# Finding the pressure at which Co2Ni2Pd (R-3m) reaches a target density of states near the Fermi level

For Co2Ni2Pd (R-3m), we look for the pressure that brings the density of states near the Fermi level to 1.185 states/eV per atom, within 0.006 states/eV per atom. The runs are done with PBEsol in VASP. Runs can only be done at 0, 5, 10 and 20 GPa. Nothing in between is available.

We start at 0 GPa and obtain 1.234 states/eV per atom.

With the first run at an extreme setting giving too high a value, there was only one way to go, and 10 GPa was run next, giving 1.172 states/eV per atom.

Between 0 GPa and 10 GPa the value crosses the target, so 5 GPa is tried next, giving 1.201 states/eV per atom.

Neither 5 GPa nor 10 GPa, adjacent among the available settings, gives a result within the tolerance, although their results enclose 1.185 states/eV per atom. The closer of the two is 10 GPa with 1.172 states/eV per atom. A linear estimate places the crossing at about 7.8 GPa.